Share of Al replaced by Pb as a control of the lattice parameter c in LaAlO3 (R-3c)

Using SevenNet-l3i5 in SevenNet, we search for the share of Al replaced by Pb at which LaAlO3 (R-3c) has a lattice parameter c of 13.400 Å, to within 0.050 Å. Calculations are available only at 0, 7.14, 12.5 and 25 %.

We begin at 25 %, which gives 14.340 Å.

Because the first run, at the end of the range, produced a value above the target, the search continued on the only side left. The run at 12.5 % gave 13.419 Å. The value of 13.419 Å at 12.5 % meets the target. In total, two runs were needed.